Tuning the band gap of ScBO3 (R-3c) by shear strain between [0001] and [1-100]

Calculations with vdW-DF-cx in SIESTA 5.4.2 are used to find the shear strain between [0001] and [1-100] at which ScBO3 (R-3c) attains a band gap of 4.309 eV, to within 0.005 eV. Runs can be carried out at 0, +1.2, +2.4 and +3.6 %, and at no other setting.

The search begins at 0 %, where the result is 4.337 eV. The value from the first run, made at the end of the available range, is too high. The search accordingly moves to the settings that remain on one side, beginning with +2.4 %, which gives 4.272 eV. Following a straight line through the two latest results leads to about +1.0 %. The nearest setting, +1.2 %, produces 4.312 eV. With the result inside the tolerance, the search is complete after three runs.